Locating a crystal of a given minimum optical phonon frequency among crystals that contain zinc

Among 9 crystals that contain zinc, we look for a minimum optical phonon frequency of 160.69 cm⁻¹, within 5.00 cm⁻¹, and run PBEsol in GPAW on one candidate at a time. Earlier calculations give the bulk modulus of each candidate, as the table lists.

| candidate | structure | bulk modulus (GPa) |
|---|---|---|
| ZnPt | P4/mmm | 203 |
| Zn3Te2Se | I-4m2 | 55 |
| MgZnO2 | R-3m | 173 |
| Ti2ZnSi | Pmmm | 140 |
| Zn3SnSe2S2 | Cmm2 | 50 |
| Zn3CdTe3Se | Pmm2 | 50 |
| ZnAgPS4 | I-4 | 41 |
| ZnSnAsP | P3m1 | 62 |
| ZnSnAsP | I2_12_12_1 | 67 |

Earlier work on crystals that contain zinc shows the minimum optical phonon frequency mostly rising together with the bulk modulus, so candidates with a higher bulk modulus are expected to have a higher minimum optical phonon frequency.

Our first calculation, on ZnSnAsP (I2_12_12_1), returns 68.26 cm⁻¹. The value falls short, so we move to ZnPt, with a higher bulk modulus of 203 GPa. It returns 161.78 cm⁻¹. It is the crystal the search is after, so no further candidate is checked.